Which of 10 crystals that contain carbon has a shear modulus of 41.20 GPa within 5.00 GPa? The shear modulus is calculated with r2SCAN in the unnamed plane-wave code, one candidate at a time.

The formation energy of each candidate, known from earlier calculations, is listed below.

```
candidate,formation energy (eV/atom)
Ta2VMoC2 (P3m1),-0.53
HfTi2C2N (I4mm),-1.34
HfAl2W3C2 (P3m1),-0.22
Sn5C3 (P-43m),0.94
NbVCS (R3m),-0.86
HfTi3C4 (P4/mmm),-1.02
ZrHfC2 (P4/mmm),-1.10
ZrC (NiAs type),-0.87
TaNb2VC4 (I-4m2),-0.64
VMoC (I-4m2),-0.26
```

For crystals that contain carbon, earlier results indicate that the shear modulus is mostly lower where the formation energy is higher. This guides the choice.

1. The search begins with ZrC, with a shear modulus of 134.93 GPa.
2. Since the result is too high, we turn to a higher formation energy and take HfAl2W3C2 (-0.22 eV/atom). It gives 125.00 GPa.
3. This is too high, so a crystal with a higher formation energy follows: Sn5C3 (0.94 eV/atom), which gives 42.27 GPa.

The search therefore ends here, with this crystal as the one sought.